We search 12 crystals that contain germanium for one whose maximum zone-centre phonon frequency without LO shift equals 460.5 cm⁻¹ within 20.0 cm⁻¹. Each candidate in turn gets a calculation with r2SCAN+D3(BJ) in VASP.

The known mean atomic mass of all candidates appears in the following table.

| candidate | mean atomic mass (u) |
|---|---|
| GeSiC2 (P-6m2) | 31.2 |
| MgGeAs2 (Pna2_1) | 61.7 |
| GeSeS (P3m1) | 61.2 |
| GePBr (P6_3mc) | 61.2 |
| SiGe2C (P-6m2) | 46.3 |
| GeS2 (P4_2/nmc) | 45.6 |
| GeO2 (rutile) | 34.9 |
| SiGeS4 (I4_1/a) | 38.2 |
| GeSn2Se6 (P-31m) | 87.1 |
| GeO2 (CdI2 type) | 34.9 |
| GeS2 (Ibam) | 45.6 |
| GeI4 (P-43m) | 116.0 |

Earlier results for crystals that contain germanium guide the search. In these crystals, the maximum zone-centre phonon frequency without LO shift is mostly lower when the mean atomic mass is higher.

A first calculation for GeSiC2 yields 939.1 cm⁻¹. The result lies above the target. We therefore turn to GeSn2Se6, whose mean atomic mass of 87.1 u is higher, and obtain 267.3 cm⁻¹. A linear estimate from the last two results points to a mean atomic mass near 71.0 u. The closest remaining candidate is MgGeAs2 (61.7 u), which yields 304.4 cm⁻¹. The result lies below the target. We therefore turn to GeS2 (P4_2/nmc), whose mean atomic mass of 45.6 u is lower, and obtain 472.6 cm⁻¹. This crystal is therefore the one the search looks for.